# Choice of biaxial strain in the (010) plane for a target mean nearest-neighbour distance in Hf2MnAl2Mo (Amm2)

For Hf2MnAl2Mo (Amm2), the mean nearest-neighbour distance is to be brought to 2.6733 Å, within 0.0020 Å, by choice of biaxial strain in the (010) plane. Each run is a calculation with PBE in VASP. Only the following settings are available for calculation: -1, 0, +1 and +2 %.

The first run, at +1 %, gives 2.7101 Å. The last result is too high, and stretching a crystal usually moves its atoms apart. Accordingly, -1 % is tried next. It yields 2.6742 Å. The result lies within the tolerance, and the search stops here, after two runs.